Looking through crystals of space group R32 for a given mean nearest-neighbour distance

The goal is a mean nearest-neighbour distance of 2.91 Å, with a tolerance of 0.05 Å, among 13 crystals of space group R32. We work through them one by one with PET-OMAD-S calculations in UPET. For each candidate the mean atomic mass is already available, as listed below.

| candidate | mean atomic mass (u) |
|---|---|
| CaHfAl2O6 | 36.85 |
| KBe2BO3F2 | 17.10 |
| Ni3S2 | 48.04 |
| In5Au6Bi | 163.74 |
| Hf3W3Bi2 | 188.12 |
| Ta3Nb3Ge2 | 120.85 |
| VW2N3 | 76.77 |
| Sc5AlN6 | 27.98 |
| Mg5Pb | 54.79 |
| Au5Sn | 183.93 |
| GeO2 | 34.88 |
| Ta3Al2W3 | 143.54 |
| Al2W3Mo3 | 111.67 |

The choice is guided by earlier results for crystals of space group R32, in which a higher mean atomic mass mostly came with a larger mean nearest-neighbour distance.

First we calculate Ta3Nb3Ge2. The result is 2.63 Å.

Too low. We go to a higher mean atomic mass and take In5Au6Bi, whose mean atomic mass is 163.74 u. That gives 2.78 Å.

The result is below the target, so we pick a crystal with a higher mean atomic mass, namely Au5Sn at 183.93 u, and get 2.89 Å.

That is within the tolerance, so this crystal is the one we were looking for, found after three runs.